### CdSe (zinc blende) and pressure: a step-by-step search for a wanted lattice parameter a

Our question is at what pressure the lattice parameter a of CdSe (zinc blende) reaches 6.13 Å, allowing a tolerance of 0.01 Å. To answer it, we run calculations with PBE in ABINIT 10.8.3. Only 0, 1.5, 3 and 4.5 GPa are available as settings for the runs, and any answer must be chosen from among them.

We begin with a first run at 0 GPa, which gives 6.20 Å.
With a value that is too high, we can use what physics tells us to pick the next setting. In this case pressure usually shortens the lattice parameters, which points toward 3 GPa, and that setting gives 6.08 Å.
A linear estimate from the last two runs points to roughly 1.8 GPa. The nearest setting we can use is 1.5 GPa, which gives 6.13 Å.
This is close enough to 6.13 Å to count as a match, so no further runs are needed. In total we made three runs.